# Selecting crystals that contain gallium by their minimum direct gap: a worked example

Goal: among 15 crystals that contain gallium, find one whose minimum direct gap is 1.964 eV within 0.200 eV. Method: PW91 calculations in GPAW, one candidate after another. The crystal structures were relaxed beforehand with a different method, PBEsol. Below, the candidates are listed together with their mean atomic mass, which is known beforehand.

| candidate | mean atomic mass (u) |
|---|---|
| Li2Ga2Te3Se (Fmm2) | 76.9 |
| Al2Ga2GeO8 (C2/m) | 30.3 |
| AlGa2Sb3 (I-4m2) | 88.6 |
| ScGaSi2O7 (C2) | 25.7 |
| GaInBP3 (P3m1) | 48.0 |
| GaAlSb2 (R3m) | 85.1 |
| AlGa2In2As5 (Cm) | 77.1 |
| ZnGa4CdO8 (F-43m) | 41.8 |
| AlGaSbAs (Pmm2) | 73.3 |
| Al2GaInAs3P (Amm2) | 61.8 |
| Sc2AlGaO6 (R3) | 28.3 |
| Ga5InAs6 (Cm) | 76.1 |
| GaIn3Cd2O8 (R-3m) | 54.8 |
| AlGa2N3 (P6_3mc) | 34.7 |
| TaGaO4 (I4_1/amd) | 52.4 |

For crystals that contain gallium, earlier results give a useful rule: when the mean atomic mass is higher, the minimum direct gap is mostly smaller. The choice below follows this rule.

Starting with GaInBP3, we obtain 0.263 eV. To raise the result, we choose a lower mean atomic mass. The candidate ScGaSi2O7 (25.7 u) gives 4.219 eV. Linear estimate: a mean atomic mass of about 38.4 u. Nearest candidate left: ZnGa4CdO8, with 41.8 u. Result: 2.082 eV. The result lies within the tolerance around the target, which makes this crystal the answer to the search.